At which biaxial strain in the (11-20) plane does MgHCl (P6_3/mmc) reach a minimum direct gap of 2.750 eV, to within 0.007 eV? This is settled by PBEsol calculations run in GPAW 26.7.0. Available settings for the runs: 0, +0.75, +1.5 and +2.25 %, and no others.

At 0 %, the first calculation returns 2.897 eV.

With the starting run at the edge of the range and its value too high, all remaining candidates lie on one side. Result for +0.75 %: 2.847 eV.

The target should fall at about +2.21 %, going by a straight line through the last two runs. +2.25 % is the nearest available choice and gives 2.751 eV.

This meets the tolerance. Search finished.

Every run mentioned above appears in the table below, in run order.

```
strain (%),minimum direct gap (eV)
0,2.897
0.75,2.847
2.25,2.751
```